I looked for a crystal among 15 crystals that contain rhodium with a density of 5.76 g/cm³, give or take 0.30 g/cm³. Each candidate was calculated in turn with PBE in VASP.

For each candidate the mean atomic mass is already known and given here.

| candidate | mean atomic mass (u) |
|---|---|
| Al5Rh (P6/mmm) | 39.6 |
| RhB4 (Pm-3m) | 29.2 |
| Rh16H (P-6m2) | 96.9 |
| Rh3Te (Cu3Au type) | 109.1 |
| Rh8H (Fm-3m) | 91.6 |
| TaRh3N4 (Pm-3m) | 68.2 |
| CuRh2 (fluorite) | 89.8 |
| TaRhN2 (P4/mmm) | 78.0 |
| PrRh3H (P6_3/mcm) | 90.1 |
| Ta4Rh (Im-3m) | 165.3 |
| SrRhN2 (P4/mmm) | 54.6 |
| Rh3Mo4 (Pm-3m) | 98.9 |
| InRh (CsCl type) | 108.9 |
| RhB2 (cubic Laves) | 41.5 |
| AgRh2 (P6/mmm) | 104.6 |

Earlier results for crystals that contain rhodium show that those with a higher mean atomic mass mostly have a higher density. I used this to guide the choice.

1. The search starts at CuRh2, whose density is 9.69 g/cm³.
2. Too high. I moved to RhB2, whose mean atomic mass is lower at 41.5 u, and got 8.08 g/cm³.
3. To bring the value down I chose RhB4, with a lower mean atomic mass (29.2 u). It gives 5.70 g/cm³.

This is the crystal I was looking for, so the search ends here.